Target: a volume per atom of 10.512 Å³ for NbN (rock salt), within 0.020 Å³. I vary the pressure and calculate with PBE, using CP2K. My choice is limited to 0, 4, 8 and 12 GPa.

I begin with 0 GPa and get 10.906 Å³. The value so far is too high. Since pressure lowers the volume per atom, I moved to 8 GPa, which gave 10.637 Å³. A straight line through the last two runs reaches the target at about 11.7 GPa. The nearest setting available is 12 GPa, which gives 10.515 Å³. That meets the target of 10.512 Å³, and I end the search.

I collect all runs in the table below, earliest first.

```
pressure (GPa)  volume per atom (Å³)
0                             10.906
8                             10.637
12                            10.515
```